### Choosing the biaxial strain in the (001) plane that gives GaInCu2S4 (I-4) a target volume per atom

The task: find the biaxial strain in the (001) plane at which GaInCu2S4 (I-4) has a volume per atom of 20.55 Å³, give or take 0.01 Å³. Each trial is a PBE calculation run in GPAW. For this exercise, a calculation can be done at -1.5, -1, -0.5 and 0 %, but not in between or beyond these values.

The first run, at 0 %, gives 20.63 Å³. The value so far is too high. Since stretching a crystal usually gives it more volume, the next setting should be −1 %. It gives 20.47 Å³. A linear estimate from the last two runs puts the target at roughly −0.50 %. The nearest setting we can use is −0.5 %, which gives 20.55 Å³. This is within the tolerance, so the search ends here.